Screening crystals that contain bismuth for a crystal with a given effective hole mass

We search 9 crystals that contain bismuth for an effective hole mass of 0.888 mₑ, within 0.040 mₑ, running PBE+D3(BJ) in SIESTA 5.4.2 for one candidate at a time. The table below lists the minimum direct gap for each candidate, taken from earlier calculations.

<table>
<tr><th>candidate</th><th>structure</th><th>minimum direct gap (eV)</th></tr>
<tr><td>Bi2Se2ICl</td><td>Pmn2_1</td><td>1.5</td></tr>
<tr><td>BiSbI6</td><td>R3</td><td>2.1</td></tr>
<tr><td>Ag2Bi2SO3</td><td>Imm2</td><td>0.4</td></tr>
<tr><td>Li2Bi2SO3</td><td>Imm2</td><td>1.9</td></tr>
<tr><td>BiSbSe2I2</td><td>P2_1/m</td><td>1.4</td></tr>
<tr><td>Ba2NaLiBi2</td><td>P-62m</td><td>0.5</td></tr>
<tr><td>CaMg2Bi2</td><td>P-3m1</td><td>0.6</td></tr>
<tr><td>LaBiI2O2</td><td>P4mm</td><td>1.8</td></tr>
<tr><td>Bi2S2ICl</td><td>Pmn2_1</td><td>1.8</td></tr>
</table>

Earlier results for crystals that contain bismuth point to a trend. A larger minimum direct gap mostly comes with a larger effective hole mass, so we pick candidates accordingly.

First up is Ag2Bi2SO3, which gives 0.236 mₑ.

That's too low, so next is a crystal with a larger minimum direct gap: Bi2Se2ICl, at 1.5 eV. It gives 0.865 mₑ.

This is the crystal we were looking for, so the search ends here.